For TaVSiC (R3m), the pressure giving a density of 9.001 g/cm³, to within 0.040 g/cm³, was sought through a series of calculations with PBE in VASP. At no setting other than 0, 5, 10 and 15 GPa was a run possible.

The first run, at 15 GPa, gave 9.322 g/cm³.

5 GPa was tried next and gave 8.927 g/cm³. It had been chosen because the value was too high and because pressure raises the density.

With the target between the values found at 5 GPa and 15 GPa, a run at 10 GPa, within that range, followed and gave 9.132 g/cm³.

5 GPa and 10 GPa were neighbouring settings, and the target of 9.001 g/cm³ lay between their results, but neither result was within the tolerance. The closer one came from 5 GPa, with 8.927 g/cm³. A straight line between the two results reached 9.001 g/cm³ at about 6.8 GPa.

The runs described above are listed below in the order in which they were made.

```
pressure (GPa),density (g/cm³)
15,9.322
5,8.927
10,9.132
```